For HfTi2 (C2/m), the strain along [001] under uniaxial stress is sought at which its volume per atom comes to 18.99 Å³, within 0.02 Å³, by means of PET-OMat-S calculations performed with UPET 0.3.1. Calculations are available only at -2.4, -1.2, 0, +1.2 and +2.4 %, so the answer can be given only in terms of these settings.

Starting at -2.4 %, the first run returns 18.91 Å³. It is established that stretching a crystal usually gives it more volume. As the value found up to this point is too low, the search continued at 0 %, where the calculation gave 19.09 Å³.

Drawing a straight line through the two most recent runs places the target at roughly -1.3 %, so the next run is made at the nearest available setting, -1.2 %, and gives 18.99 Å³. No further calculation is required, as this result already lies within the tolerance.